For LiZr2BiSe6 (Pmm2), the pressure is sought at which the lattice parameter b comes to 10.2587 Å, with a tolerance of 0.0070 Å. Each run uses PBEsol as implemented in VASP. The available runs are restricted to the settings 0, 0.5, 1, 1.5 and 2 GPa.

At 0 GPa, the first run yields 10.3558 Å. It is known that pressure usually shortens the lattice parameters. With the present value too high, the appropriate next setting is 0.5 GPa, and it gives 10.3253 Å. A linear estimate from the last two runs places the target near 1.59 GPa. The closest setting available, 1.5 GPa, yields 10.2591 Å. This lies within the tolerance, and the search is complete after three runs.